Calculations with LDA in SIESTA are used to find the biaxial strain in the (010) plane at which the strain normal to the plane of HfTi2N3 (C2/m) comes to -0.15 %, to within 0.04 %. Calculations are available only at -1, -0.5, +0.5 and +1 %.

A first calculation at +1 % yields -0.38 %. A crystal that is stretched in a plane usually gets thinner across it, as is known. As the value so far is too low, the search continues with +0.5 %, which produces -0.18 %. With this result inside the tolerance, the search is complete after two runs.